Calculations with LDA (VASP) were used to establish which strain along [001] under uniaxial stress brings the band gap of Sr2In2O5 (Ima2) to 0.80 eV, with a tolerance of 0.01 eV. Before these calculations, the structures had been relaxed with PBE. At -3, -2, -1 and 0 %, and at no other setting, runs could be performed.

At -1 %, the initial value is 0.85 eV.

This is above the target, and since a single run does not show which direction to take, a second run follows at 0 %, giving 0.88 eV.

Next, -3 % is chosen as the available setting nearest to -2.7 %, where a straight line through the last two results meets the target. It gives 0.75 eV.

From a straight line through the two most recent results, the target should be met at roughly -1.8 %. At -2 %, the nearest available setting, the result is 0.80 eV.

That is close enough to 0.80 eV, and the search concludes after four runs.

Below, the complete set of runs described in this section is given in the sequence in which they were made.

```
strain (%)  band gap (eV)
-1                   0.85
0                    0.88
-3                   0.75
-2                   0.80
```